### Worked example: the pressure at which Li2MoGeO6 (R-3) reaches a given band gap

At what pressure does the band gap of Li2MoGeO6 (R-3) reach 2.434 eV, to within 0.005 eV? We answer this with calculations using PBEsol in VASP. It should be borne in mind that the computations are limited to 0, 2, 4, 6 and 8 GPa.

Starting at 0 GPa, the result is 2.382 eV. With the first run made at a limit of the range and its value too low, settings on only one side are left for consideration. 2 GPa is selected next. The result is 2.413 eV.

A linear estimate from the last two runs puts the target at roughly 3.4 GPa. The nearest setting we can use is 4 GPa, and there the result is 2.435 eV. The value is now close enough to 2.434 eV, and no further runs are needed.

Below, the runs just described are set out in the order in which they were carried out.

```
pressure (GPa),band gap (eV)
0,2.382
2,2.413
4,2.435
```